# Strain along [100] under uniaxial stress as a means of fixing the density of Sc2GeTe2Se2 (I-4m2)

Aim: to find the strain along [100] under uniaxial stress at which the density of Sc2GeTe2Se2 (I-4m2) reaches 5.29 g/cm³, within 0.01 g/cm³. Method: PET-OMAD-S calculations in UPET. No setting other than 0, +0.75, +1.5 and +2.25 % can be used in the runs.

Run 1, at 0 %, gives 5.34 g/cm³. The current result is too high. It is known that stretching a crystal usually lowers its density, so the search moves to +0.75 %, where the value is 5.31 g/cm³.

A straight line through the last two runs reaches the target at about +1.25 %. The nearest available setting is +1.5 %, which gives 5.28 g/cm³. The value is within the tolerance, which ends the search after three runs.